**Crystals of space group R3m: selection by minimum optical phonon frequency**

Objective: a minimum optical phonon frequency of 37.32 cm⁻¹ ± 4.00 cm⁻¹ among 10 crystals of space group R3m. Method: PET-OMat-S in UPET 0.3.1, one candidate per run.

For guidance, the mean atomic mass of each candidate is known and tabulated here.

| candidate | mean atomic mass (u) |
|---|---|
| AlGa6Sb4As3 | 82.65 |
| Ge3Sn2Pb2C | 110.22 |
| Zr2Ti2VN5 | 39.92 |
| SiGePb2 | 128.78 |
| HfTiSi | 84.81 |
| Al3GaSb3As | 73.86 |
| LiMn2NiSb2 | 69.84 |
| InAg2BiSb2 | 130.51 |
| ZnHg4Te3S2 | 131.47 |
| FeAgSeO | 64.67 |

Guiding rule, from earlier results for crystals of space group R3m: the mean atomic mass and the minimum optical phonon frequency mostly move in opposite directions, so a higher mean atomic mass points to a lower minimum optical phonon frequency.

Zr2Ti2VN5 is calculated first and gives 114.16 cm⁻¹.

The result is too high. HfTiSi, with a higher mean atomic mass (84.81 u), follows and gives 180.46 cm⁻¹.

HfTiSi deviates from the expected trend: its value moved away from the target. Mean atomic mass alone does not determine the outcome. Continuing. Since the result is above target, InAg2BiSb2 is chosen for its higher mean atomic mass of 130.51 u. It gives 21.57 cm⁻¹.

A straight line through the two latest points meets the target near a mean atomic mass of 125.98 u, so SiGePb2 (128.78 u) is chosen. Result: 36.94 cm⁻¹.

The value agrees with 37.32 cm⁻¹ within tolerance, which identifies this crystal as the one being searched for.